The objective is to find, among 10 films with (10-10) faces, a crystal whose surface energy is 0.70 J/m² within 0.04 J/m². Each candidate is calculated separately with MACE-MPA-0 in MACE 0.3.16.

Values of the mean nearest-neighbour distance from earlier calculations are available for all candidates and are tabulated below.

\begin{tabular}{lrrr}
\hline
candidate & crystal structure & film & mean nearest-neighbour distance (Å) \\
\hline
ZnAl2(10-10) & CdI2 type & 14.5 Å & 2.76 \\
MnBi(10-10) & NiAs type & 7.5 Å & 2.80 \\
MnPtTe2(10-10) & P-3m1 & 3.7 Å & 2.78 \\
MnSb(10-10) & NiAs type & 10.3 Å & 2.72 \\
Sc2GaInO6(10-10) & P-3m1 & 8.7 Å & 2.05 \\
Al3CoNi2(10-10) & P-3m1 & 17.5 Å & 2.45 \\
NaNbS2(10-10) & P6\_3/mmc & 14.8 Å & 2.57 \\
Hf3As2S3(10-10) & P-62m & 18.5 Å & 2.51 \\
HfTiN2(10-10) & P-3m1 & 8.0 Å & 2.12 \\
HfAl2(10-10) & P6\_3/mmc & 13.6 Å & 2.73 \\
\hline
\end{tabular}

Previous results for films with (10-10) faces suggest that a larger mean nearest-neighbour distance is mostly accompanied by a lower surface energy. The next candidate is chosen on this basis.

1. The initial candidate is Sc2GaInO6(10-10), which gives 0.88 J/m².
2. Since the result exceeds the target, the next candidate should have a larger mean nearest-neighbour distance. This is HfTiN2(10-10) (2.12 Å), which gives 1.61 J/m².
3. The result for HfTiN2(10-10) moved away from the target, contrary to the rule of thumb. This indicates that the mean nearest-neighbour distance is not the sole factor. The search continues. With the result too high, a candidate with a larger mean nearest-neighbour distance is selected, namely NaNbS2(10-10) at 2.57 Å. It yields 0.94 J/m².
4. Using a linear estimate from the last two results, the target corresponds to a mean nearest-neighbour distance of about 2.73 Å. HfAl2(10-10) is closest with 2.73 Å, and its calculation yields 1.67 J/m².
5. Contrary to the rule of thumb, the result for HfAl2(10-10) is further from the target than before. This shows that the mean nearest-neighbour distance is not all that matters, and the search goes on. With the result too high, a candidate with a larger mean nearest-neighbour distance is selected, namely MnBi(10-10) at 2.80 Å. It yields 0.70 J/m².

This crystal meets the target of 0.70 J/m² within the tolerance and is the one sought.